**Setting the band gap of InCd2CuS4 (I-42m) by thickness of a film with (100) faces**

The target is a band gap of 1.148 eV for InCd2CuS4 (I-42m), within 0.030 eV. To find the thickness of a film with (100) faces that gives it, runs with PBEsol+D3 in GPAW were made. Before these calculations, all structures had been relaxed with r2SCAN. Runs are restricted to 5.6, 8.5, 11.3 and 14.1 Å, and no intermediate settings can be computed.

With the first setting, 14.1 Å, the value is 0.615 eV. A value that is too low, from a first run at an extreme setting, leaves settings on one side only. Next in line was 11.3 Å, which gave 0.731 eV.

The last step went the right way but not far enough, so the next run is at 5.6 Å, further on. It gives 1.136 eV. That is close enough to 1.148 eV, so the search stops after three runs.